Which biaxial strain in the (001) plane gives ZrFe2Si2 (I4/mmm) an in-plane stress of −1.92 GPa, within 0.30 GPa? Calculations with MACE-MPA-0 in MACE 0.3.16 will tell us. Our options for the calculation are -2.4, -1.2, +1.2 and +2.4 %. Any answer has to be one of these.

We start at −1.2 % and get −1.19 GPa. So far the result is too high. We know that more stretching needs more tensile stress. That points us to −2.4 %, which comes out at −2.61 GPa. So the search ends without a hit. −2.4 % and −1.2 % are neighbours, and −1.92 GPa falls between their results, but neither is within the tolerance. The closer one is −2.4 %, at −2.61 GPa. A straight line between the two reaches −1.92 GPa at about −1.8 %.